# The electron affinity of sheets that contain chlorine: a targeted search

Aim of this experiment: find, among 9 sheets that contain chlorine, one with an electron affinity of 3.87 eV (tolerance 0.05 eV). Method: PBEsol in VASP 6.6.1, one candidate after the other. Before these calculations, all structures were relaxed with PBE.

For each candidate, the band gap is known from previous calculations, as listed here.

| candidate | band gap (eV) |
|---|---|
| MnZnCl4 | 1.80 |
| ZnCd2Cl6 | 3.90 |
| Ca2ZnCl6 | 4.17 |
| MgCdCl4 | 4.08 |
| MgMnZn2Cl8 | 2.06 |
| LiBiCl4 | 2.81 |
| Mg2ZnCl6 | 4.66 |
| MgBeCl4 | 5.85 |
| MgZnCl4 | 4.43 |

Earlier results for sheets that contain chlorine show that those with a larger band gap mostly have a smaller electron affinity. This guides the choice of the next candidate. We start with ZnCd2Cl6 and obtain an electron affinity of 4.03 eV. The result is above the target. We therefore choose a candidate with a larger band gap, namely Ca2ZnCl6 (4.17 eV), and obtain 3.69 eV. A straight line through the two latest points gives a band gap of about 4.03 eV. The nearest candidate left is MgCdCl4 (4.08 eV), which gives 3.87 eV. The search is complete: this is the crystal we were after, found after three runs.